To identify the biaxial strain in the (010) plane giving a band gap of 7.462 eV (tolerance 0.020 eV) for YScSi2O7 (C2), we performed PBE0 calculations in VASP at several settings. The atomic positions and cell parameters used were those obtained from a previous PBEsol relaxation. Runs are available at 0, +1, +2 and +3 % and at no other settings.

We began at 0 %, which yields 7.544 eV. Since the first run was made at an extreme setting and the value obtained was too high, the remaining settings all lie on one side. Of these, +2 % is the next, and it gives 7.407 eV. The last two values, joined by a straight line, point to about +1.2 %. Since +1 % is the closest available setting, it was used next and gives 7.506 eV. Neither +1 % nor +2 %, which are neighbours among the available settings, gives a result within the tolerance, although the target of 7.462 eV lies between the two. The closer is +1 %, at 7.506 eV. A straight-line estimate between the two results places the target at approximately +1.4 %.